### A search of crystals that contain calcium for a given maximum zone-centre phonon frequency without LO shift

Out of 15 crystals that contain calcium, I looked for one with a maximum zone-centre phonon frequency without LO shift of 216.6 cm⁻¹, within 20.0 cm⁻¹. Each candidate was calculated in turn using PBEsol in VASP 6.6.1. The bulk modulus of each candidate is already known from earlier calculations and is listed in the table below.

```
candidate          structure  bulk modulus (GPa)
Ca2Pb           antifluorite                  31
Ca3SiO                 Pm-3m                  65
BaCaF4                  R-3m                  71
Ca3SeS2                P-3m1                  58
Ca2SbI                  P3m1                  28
CaPb2P2                P-3m1                  34
CaRh2Ge2              I4/mmm                 117
Ca2AsI                  R-3m                  34
Ca3Ag3BiP2               P-6                  67
CaGeBH                  P3m1                  80
CaYb                    Pmmn                  17
Ca3Te2Se               P-6m2                  43
Ca3SnSe                Pm-3m                  38
CaAlBiO               P6_3mc                  51
CaSnO3      cubic perovskite                 162
```

Among crystals that contain calcium, previous results show that the maximum zone-centre phonon frequency without LO shift is mostly higher where the bulk modulus is higher, so the choice was guided by the bulk modulus.

1. First, BaCaF4 was calculated, and the result is 326.8 cm⁻¹.
2. Since the result is too high, I moved to Ca3SeS2, whose bulk modulus is lower at 58 GPa, and this gives 305.8 cm⁻¹.
3. The value is above the target, so the next candidate has a lower bulk modulus. This is CaAlBiO (51 GPa), which gives 748.5 cm⁻¹.
4. Contrary to the rule of thumb, CaAlBiO is further from the target, so other factors besides the bulk modulus must play a part. The search continues. Since the result is too high, I moved to CaYb, whose bulk modulus is lower at 17 GPa, and this gives 171.6 cm⁻¹.
5. A linear estimate based on the last two results suggests a bulk modulus of about 20 GPa. Of the remaining crystals, Ca2SbI (28 GPa) lies nearest to this, and its result is 212.5 cm⁻¹.

As this falls within the tolerance, this crystal is the one sought, and no further crystals were examined.